Finding a target basal-plane lattice thermal conductivity at 300 K in crystals that contain gallium

We search 12 crystals that contain gallium for one with a basal-plane lattice thermal conductivity at 300 K of 30 W/(m K), within 1 W/(m K). Each candidate is calculated separately with r2SCAN in the unnamed code. We already have the Debye temperature of every candidate from earlier calculations. The table shows them.

<table>
<tr><th>candidate</th><th>structure</th><th>elastic Debye temperature (K)</th></tr>
<tr><td>Ga5InAs6</td><td>P3m1</td><td>324.71</td></tr>
<tr><td>Ga2SbP</td><td>P-4m2</td><td>336.12</td></tr>
<tr><td>GaAs</td><td>wurtzite</td><td>347.84</td></tr>
<tr><td>GaAlAs2</td><td>P3m1</td><td>369.80</td></tr>
<tr><td>GaAgTe2</td><td>I-42d</td><td>186.25</td></tr>
<tr><td>GaInO3</td><td>R32</td><td>511.09</td></tr>
<tr><td>Ga2InAs2P</td><td>P3m1</td><td>327.01</td></tr>
<tr><td>Al3GaIn2Sb6</td><td>P3m1</td><td>252.36</td></tr>
<tr><td>Al2GaSbAs2</td><td>P3m1</td><td>340.88</td></tr>
<tr><td>Al2GaInSb4</td><td>P-4m2</td><td>260.89</td></tr>
<tr><td>Ga3SbAs2</td><td>I-4m2</td><td>316.45</td></tr>
<tr><td>Ga2InSbAs2</td><td>P3m1</td><td>276.44</td></tr>
</table>

In crystals that contain gallium, a higher basal-plane lattice thermal conductivity at 300 K mostly goes with a higher Debye temperature, according to earlier results. This guides the search.

We calculate Al2GaSbAs2 first and get 33 W/(m K). Above target. Ga5InAs6 has a lower Debye temperature, 324.71 K, and gives 24 W/(m K). Since the result is too low, the next candidate has a higher Debye temperature: Ga2SbP, at 336.12 K, giving 30 W/(m K). That is the crystal we were after. The search ends.